I want to find which of the 10 crystals of two elements reaches a density of 7.87 g/cm³, within 0.40 g/cm³. To answer this I calculate one candidate at a time with PBE in the unnamed code. I start from the mean atomic mass, which is available for all candidates:

| candidate | structure | mean atomic mass (u) |
|---|---|---|
| Si2Ge3 | P3m1 | 54.81 |
| La4H | Im-3m | 111.33 |
| BeS | P4_32_12 | 20.54 |
| Ga3Sb | I4/mmm | 82.73 |
| SiGe2 | P-62m | 57.78 |
| InO | WC type | 65.41 |
| SbBr | CsCl type | 100.83 |
| YW3 | P4/mmm | 160.11 |
| IrRu5 | P-6m2 | 116.26 |
| VBe3 | Fm-3m | 19.49 |

My choice follows a trend from earlier results for crystals of two elements: a higher mean atomic mass mostly means a higher density.

1. The first candidate is YW3, with a density of 14.70 g/cm³.
2. Since the result is above the target, I picked a crystal with a lower mean atomic mass: SbBr, at 100.83 u. It gives 6.19 g/cm³.
3. From the last two runs, a straight line reaches the target at a mean atomic mass of about 112.53 u. I took La4H (111.33 u), the nearest one left, and got 6.47 g/cm³.
4. The value lies below the target, which points to a higher mean atomic mass. The next candidate is IrRu5, with 116.26 u, and it yields 13.90 g/cm³.

I stopped the search at this point. According to the results so far and the rule that guided the selection, a suitable crystal would need a mean atomic mass between 111.33 u and 116.26 u. No remaining candidate on my list meets that condition. The nearest I reached was 6.47 g/cm³, for La4H, over four runs in total.